We look for the biaxial strain in the (001) plane at which ZrO2 (P2_1/c) has a band gap of 3.647 eV. A deviation of up to 0.020 eV is accepted. Each run is a PBEsol calculation with VASP 6.6.1. The list of possible settings is fixed: -3, -1.5, 0, +1.5 and +3 %. Runs at other settings are not possible.

At 0 %, the first calculation gives 3.573 eV. The value is below the target. To find the direction, a second run is made at +1.5 %. The result is 3.533 eV. Drawing a straight line through the last two results gives about −2.8 %. The next run is at −3 %, the nearest option. The result is 3.872 eV. The runs at −3 % and 0 % lie on either side of the target. A run at −1.5 %, between them, gives 3.635 eV. That is within the tolerance of the target. The search ends here. Interpolated between the runs, the setting for exactly 3.647 eV is about −1.58 %.